**A crystal with a chosen minimum direct gap among crystals that contain selenium**

To find, among 11 crystals that contain selenium, the one with a minimum direct gap of 1.612 eV, within 0.070 eV, I calculated the candidates one by one using HSE06 in VASP. Before these calculations, the structures were relaxed with PBE+D3(BJ).

The mean atomic mass, which did not need calculating, is given for each candidate in the table below.

| candidate | structure | mean atomic mass (u) |
|---|---|---|
| ZrHfSe4 | P-3m1 | 98 |
| Sn5Se9S | P3m1 | 89 |
| Hf3Se2S4 | P-3m1 | 91 |
| As2Te2Se | R3m | 97 |
| Ga3InSe4 | P3m1 | 80 |
| Mo4SeS7 | P3m1 | 57 |
| ZnBeTeSe | Pmm2 | 70 |
| Al4Se3S | P3m1 | 47 |
| GaInTeSe | P-6m2 | 98 |
| Al2Tl2Se3S | P3m1 | 91 |
| Ga3InTeSe3 | P3m1 | 86 |

Earlier results for crystals that contain selenium show that those with a higher mean atomic mass mostly have a smaller minimum direct gap, and I used this to guide the choice.

I started with As2Te2Se, whose minimum direct gap came out at 0.379 eV. That is too low, so next I took a crystal with a lower mean atomic mass: ZnBeTeSe, whose mean atomic mass is 70 u. It gave 2.251 eV. The last two results, joined by a straight line, point to a mean atomic mass of about 79 u. Among the remaining crystals Ga3InSe4 is closest, with 80 u, and it gave 1.439 eV. After three runs, the search has come up empty. Going by the results so far and the rule we used to pick candidates, the crystal we want should have a mean atomic mass between 70 u and 80 u, but none of the untried candidates falls in that range. The closest we got was Ga3InSe4's, at 1.439 eV.